In this exercise, we search 10 films with (100) faces for one with a band gap of 3.171 eV, to within 0.070 eV. Each candidate is calculated separately with PBE in VASP. Earlier calculations give the mean nearest-neighbour distance of each candidate, listed in the table below.

| candidate | crystal structure | film | mean nearest-neighbour distance (Å) |
|---|---|---|---|
| Ga2InAsP2(100) | Imm2 | 6.1 Å | 2.42 |
| ScAg2(100) | I4/mmm | 5.4 Å | 2.89 |
| Al2WMoSi2(100) | – | 8 Å, Al at the surface | 2.60 |
| AlGa2P3(100) | Cmc2_1 | 11.6 Å | 2.35 |
| Al2GaAs3(100) | I-4m2 | 4.0 Å | 2.42 |
| Mg5CdO6(100) | C2/m | 9.2 Å | 2.08 |
| Te5Se(100) | P2 | 11.6 Å | 2.71 |
| AlGa2SbP2(100) | I-4m2 | 4.1 Å | 2.36 |
| TiO2(100) | P4_2/mnm | 4.6 Å | 1.83 |
| CoNiCuMo(100) | I-4m2 | 7.2 Å | 2.45 |

For films with (100) faces, a larger mean nearest-neighbour distance mostly goes with a smaller band gap, according to earlier results. This helps us decide which candidate to try.

1. We start with CoNiCuMo(100). Its band gap is 0.000 eV.
2. We need a higher result, which points to a smaller mean nearest-neighbour distance. TiO2(100), with 1.83 Å, gives 3.161 eV.

The result is within the tolerance, and this crystal is the one the search was after.